The pressure giving IrSi (Pnma) a change in volume per atom of -1.46 % (within 0.20 %) is sought. Each run uses MACE-MPA-0 in MACE 0.3.16. Runs are available only at 2.5, 5, 7.5 and 10 GPa.

First run at 5 GPa gives -2.96 %. Low by more than the tolerance. Second point at 10 GPa: -5.34 %. From a linear fit to the last two runs, target near 1.8 GPa. Closest setting 2.5 GPa gives -1.57 %. The result is close enough to -1.46 %. Search ends.